# Tuning the density of TiPtGe (half-Heusler) by pressure

I now ask what pressure brings the density of TiPtGe (half-Heusler) to 10.438 g/cm³, allowing a tolerance of 0.030 g/cm³. To find out, I carried out a series of PBEsol calculations in VASP. Calculations are available only at the following settings: 0, 3, 6 and 12 GPa.

I started the search at 0 GPa, where the value comes out as 10.111 g/cm³.
It is known that pressure raises the density. With the current value too low, this points me towards 6 GPa, where the result is 10.451 g/cm³.
With this result inside the tolerance, no further runs are needed. The search took two runs.